# Which of the crystals of space group P-3m1 has the wanted formation energy

Among 9 crystals of space group P-3m1, one with a formation energy of -1.450 eV/atom, within 0.090 eV/atom, is wanted. Calculations with r2SCAN in the unnamed code treat one candidate at a time.

The mean atomic mass of every candidate is already known. The table lists it.

```
candidate   mean atomic mass (u)
PtAs2                        115
HfCu2GeO4                     55
HfMo3N4                       65
Sc2InN3                       41
Ba3ZrSn2O9                    59
Zr2Nb4C3                      66
HfTi2C2N                      52
Zr2NbO6                       41
Al3Ni2Ru                      50
```

For crystals of space group P-3m1, previous results link the two properties. A higher mean atomic mass usually comes with a higher formation energy. This guides the choice.

A first calculation for HfMo3N4 gives a formation energy of -0.702 eV/atom.

The next candidate, Al3Ni2Ru, has a lower mean atomic mass of 50 u, since the last result was too high. It gives -0.693 eV/atom.

Contrary to the rule of thumb, Al3Ni2Ru takes the result further from the target. Other factors besides the mean atomic mass must play a part. We go on. Since the value is too high, the next candidate should have a lower mean atomic mass. For Sc2InN3 (41 u), the result is -1.413 eV/atom.

This value is close enough to the target of -1.450 eV/atom. The search among the crystals ends here.